Finding the strain along [001] under uniaxial stress that gives LaAlO3 (I4/mcm) a chosen band gap

Calculations with PBE in Quantum ESPRESSO are used to find the strain along [001] under uniaxial stress at which LaAlO3 (I4/mcm) has a band gap of 3.242 eV. A deviation of up to 0.030 eV is accepted. A run can be set up at 0, +1, +2 and +3 %, but not at any other setting.

At 0 %, the first value is 3.590 eV.

The first run used a setting at one end of the range, and its result was too high. Only settings on one side of it remain. The next run uses +1 % and gives 3.452 eV.

The change was in the right direction but too small. Continuing to +3 % gives 3.195 eV.

The target is enclosed by the runs at +1 % and +3 %. The next run, at +2 %, lies between them and gives 3.322 eV.

The search ends without a match. Between +2 % and +3 %, two adjacent settings, the result passes 3.242 eV, yet neither lands within the tolerance. +3 % comes closest, giving 3.195 eV. Interpolating linearly between them gives a setting of about +2.6 %.